### The lattice parameter c of crystals of space group C2/m that contain chlorine and the choice of one crystal to match a target

The target was a lattice parameter c of 6.19 Å, with a tolerance of 0.02 Å, and the candidates were 9 crystals of space group C2/m that contain chlorine. Each run used SevenNet-0+D3(BJ) in SevenNet 0.13.0 and covered a single candidate.

The known mean atomic mass of each candidate is given below.

```json
[
  {"candidate": "NbS2Cl2", "mean atomic mass (u)": 46},
  {"candidate": "Rb2K3Cl5", "mean atomic mass (u)": 47},
  {"candidate": "Ti2Cd2P3Cl3", "mean atomic mass (u)": 52},
  {"candidate": "CaCdCl4", "mean atomic mass (u)": 49},
  {"candidate": "Zr2Cd2P3Cl3", "mean atomic mass (u)": 61},
  {"candidate": "CuCl2", "mean atomic mass (u)": 45},
  {"candidate": "MgCdCl4", "mean atomic mass (u)": 46},
  {"candidate": "Mg2ZnCl6", "mean atomic mass (u)": 36},
  {"candidate": "MgZnCl4", "mean atomic mass (u)": 39}
]
```

The choice was guided by earlier results for crystals of space group C2/m that contain chlorine: among them, a higher mean atomic mass mostly came with a larger lattice parameter c.

A first run was made for Rb2K3Cl5, giving 6.66 Å. Since the last result was too high, a candidate with a lower mean atomic mass was taken. For MgZnCl4 (39 u), 6.20 Å was obtained. The result was within the tolerance of the target, which identified this crystal as the one sought.